I looked for the thickness of a film with (110) faces at which BaSe (rock salt) has a band gap of 2.540 eV, within 0.040 eV. The runs used HSE06@PBE in GPAW 26.7.0. I didn't relax the structures with the method used here. They had been relaxed with PBE beforehand. Keep in mind that the settings are limited to 4.7, 9.4, 14.1 and 18.9 Å.

First I tried 4.7 Å. The result was 3.236 eV. The value from the first run was too high, and that run already used an extreme setting. So the search can only go one way. 9.4 Å comes next and gives 2.829 eV.

Still short of the target, though the direction was right. I tried 14.1 Å next. The result was 2.562 eV. So 14.1 Å does it, with 2.562 eV. In total I needed three runs.